**Control of density in BN (wurtzite) by strain along [1-100] under uniaxial stress**

At which strain along [1-100] under uniaxial stress does the density of BN (wurtzite) come to 3.497 g/cm³, within 0.007 g/cm³? This question is addressed by PBE calculations performed with VASP. Runs are available exclusively at -2.4, -1.2, 0, +1.2 and +2.4 %, and no intermediate settings were examined.

An initial run at +1.2 % yields 3.416 g/cm³. The result to date is too low. It is established that stretching a crystal usually lowers its density, so the search continues with -1.2 %, for which a value of 3.484 g/cm³ is obtained. The last step went the right way but stopped short of the target, so -2.4 % is tried next, returning 3.518 g/cm³. No admissible setting is found: -2.4 % and -1.2 % are neighbouring settings whose results bracket 3.497 g/cm³, but neither lies within the tolerance. The nearest result, 3.484 g/cm³, is obtained with -1.2 %, and a straight line between the two results reaches the target at about -1.7 %.